## Finding a target band gap among crystals of three elements

Among 11 crystals of three elements, one with a band gap of 0.9 eV ± 0.1 eV is to be found. HSE06 calculations in VASP are made for one candidate at a time. The crystal structures had been relaxed with PBEsol before these calculations. For each candidate, the mean atomic mass is known beforehand. These values are listed here.

| candidate | mean atomic mass (u) |
|---|---|
| Li3BiSe4 (Cmmm) | 68 |
| SnPb4Te5 (R-3m) | 159 |
| Sc3TlC (Pm-3m) | 70 |
| ZnHg3Se4 (P3m1) | 123 |
| CsCaF3 (cubic perovskite) | 46 |
| InBSb2 (P-4m2) | 92 |
| TlAgI2 (P4/mmm) | 142 |
| Ga4InP5 (R3m) | 55 |
| Pb2SeS (P4/nmm) | 131 |
| Al2CO (P-6m2) | 20 |
| K2PdAs2 (Cmcm) | 67 |

Previous calculations on crystals of three elements mostly show a smaller band gap for those with a higher mean atomic mass. The search was guided accordingly.

For Al2CO, the first candidate, a band gap of 2.9 eV is calculated. With the result above the target, CsCaF3 is calculated next, as its mean atomic mass of 46 u is higher. This yields 9.3 eV. With CsCaF3, the result moved away from the target instead of toward it. The mean atomic mass is evidently not all that counts, and further candidates are tried. Since the value is too high, a higher mean atomic mass is looked for. SnPb4Te5 (159 u) is chosen and gives 0.9 eV. The target of 0.9 eV is met by SnPb4Te5, with 0.9 eV. Three runs were needed.